**Finding the strain along [0001] under uniaxial stress for a target volume per atom in K2CO3 (P6_3/mmc)**

The task is to find the strain along [0001] under uniaxial stress that gives K2CO3 (P6_3/mmc) a volume per atom of 16.852 Å³. The result may differ from the target by 0.030 Å³. Each run uses PBE in SIESTA. Calculations are available only at -3, -1.5, 0, +1.5 and +3 %.

The first setting tried is −3 %. The calculation gives 16.701 Å³. At this point the value is too low. The relevant fact is that stretching a crystal usually gives it more volume. This points to 0 % as the next setting. The run gives 16.985 Å³. A straight line through the two latest runs suggests about −1.4 %. The run is made at −1.5 %, the closest available setting. It gives 16.847 Å³. This value is close enough to 16.852 Å³. The search ends after three runs.